Among 10 crystals of three elements, one is sought whose maximum zone-centre phonon frequency without LO shift lies within 20.00 cm⁻¹ of 535.85 cm⁻¹. The maximum zone-centre phonon frequency without LO shift is obtained candidate by candidate from PBEsol calculations in the unnamed plane-wave code.

The following table gives the known mean atomic mass of every candidate.

| candidate | structure | mean atomic mass (u) |
|---|---|---|
| NbPS4 | I-4 | 42 |
| CaTiO3 | cubic perovskite | 27 |
| Al2InN3 | P6_3mc | 35 |
| ScVO4 | I4_1/a | 27 |
| TaVAl6 | P4/mmm | 49 |
| Mg2SnTe3 | Immm | 92 |
| BiBrO | Pnma | 102 |
| LiCd2P2 | I4/mmm | 59 |
| ZrHf3N4 | Pm-3m | 85 |
| Hg5Se4S | R3m | 135 |

Among crystals of three elements, a higher mean atomic mass has mostly gone with a lower maximum zone-centre phonon frequency without LO shift in earlier results, and the choice is guided by this.

CaTiO3 is taken first. Its maximum zone-centre phonon frequency without LO shift is 586.13 cm⁻¹. The result exceeds the target. The next candidate is therefore Al2InN3, whose mean atomic mass is higher at 35 u, and it yields 830.54 cm⁻¹. Against expectation, the result for Al2InN3 is further off, and the mean atomic mass alone cannot be relied upon. With the result above the target, ZrHf3N4 follows, having a mean atomic mass of 85 u, which is higher. Its result is 524.30 cm⁻¹. That result is within the tolerance, and this crystal is therefore the one sought.